Searching crystals of space group C2 that contain oxygen for a target band gap

Target: a band gap of 1.350 eV, tolerance 0.200 eV, among 13 crystals of space group C2 that contain oxygen. The calculations use PBE in VASP and treat one candidate at a time. Structure relaxation precedes these calculations and uses PBEsol.

For every candidate, the mean atomic mass is known in advance:

```
candidate,mean atomic mass (u)
Si2GeSnO8,31.29
Tl3Cu5O4,82.91
K2Ag2SiGeO6,40.89
Si3CO8,18.69
Ge3CO8,29.82
HfSi3O8,32.56
TiSi3O8,21.68
Nb6SiC2O3,54.80
HfSi2GeO8,36.27
In3Cu5O4,60.52
Ge2CO6,28.14
ScInSi2O7,29.81
Sn3CO8,41.34
```

Among crystals of space group C2 that contain oxygen, earlier results show that a higher mean atomic mass mostly goes with a smaller band gap. This guides the choice.

1. The first candidate is HfSi2GeO8, with a band gap of 4.420 eV.
2. That is too high, so the next candidate has a higher mean atomic mass: In3Cu5O4, at 60.52 u. It gives 0.000 eV.
3. A straight line through the last two results puts the target at a mean atomic mass of about 53.11 u. Of the remaining candidates, Nb6SiC2O3 comes closest (54.80 u) and gives 0.000 eV.
4. The value is too low. Next comes Sn3CO8, with a lower mean atomic mass of 41.34 u, and it gives 1.140 eV.
5. A linear estimate points to a mean atomic mass of roughly 38.86 u. The closest remaining candidate is K2Ag2SiGeO6, with 40.89 u. It yields 1.311 eV.

The value falls within the tolerance, which makes this the crystal the search looks for.